The maximum zone-centre phonon frequency without LO shift of 12 crystals that contain lithium is calculated one candidate at a time, with PBE+D3(BJ) in CP2K, until one reaches 596.4 cm⁻¹ within 10.0 cm⁻¹.

Earlier calculations give the mean nearest-neighbour distance for each candidate, as follows.

```
candidate     structure  mean nearest-neighbour distance (Å)
LiBiO3             R-3c                                 1.95
LiAlH4           I4_1/a                                 1.70
Li2S       antifluorite                                 2.43
LiAgO      half-Heusler                                 2.31
LiBiI4             C2/m                                 3.00
LiZn2            P6/mmm                                 2.54
LiGaO2             R-3m                                 2.05
Li2O       antifluorite                                 1.97
LiInO2             R-3m                                 2.22
LiCu2            P6/mmm                                 2.41
LiAlSe2             R3m                                 2.36
LiAlS2              R3m                                 2.22
```

For crystals that contain lithium, earlier results link a larger mean nearest-neighbour distance to a lower maximum zone-centre phonon frequency without LO shift in most cases. The choice follows this rule.

The search starts with LiGaO2, which gives 563.4 cm⁻¹. The value falls short of the target, so the next candidate has a smaller mean nearest-neighbour distance. Li2O, at 1.97 Å, gives 570.8 cm⁻¹. The result lies below the target, so LiBiO3 is tried next, as its mean nearest-neighbour distance is smaller (1.95 Å). It gives 593.9 cm⁻¹. This is within the tolerance, and the search stops at this crystal after three runs.